Question: which of 10 crystals of space group C2/m reaches a volume per atom of 8.3 Å³, within 0.7 Å³? I compute candidates one by one using PBE in VASP. Each candidate's mean atomic mass is known in advance. The table gives it.

```
candidate	mean atomic mass (u)
BeTlCl2	71.1
TiTe2	101.0
Be	9.0
Ti4C3	32.5
MgO	20.2
Be2Si	15.4
Tl	204.4
TaAlO4	45.3
Y2GeS4	54.1
Hf2B2O	78.9
```

Among crystals of space group C2/m, a higher mean atomic mass has mostly gone with a larger volume per atom in earlier results. This guides which candidate I try next.

My first run is for TiTe2. The volume per atom is 27.9 Å³.

Too high. I pick Be, with a lower mean atomic mass of 9.0 u, and get 7.9 Å³.

The result is close enough to 8.3 Å³. I take this crystal as the answer.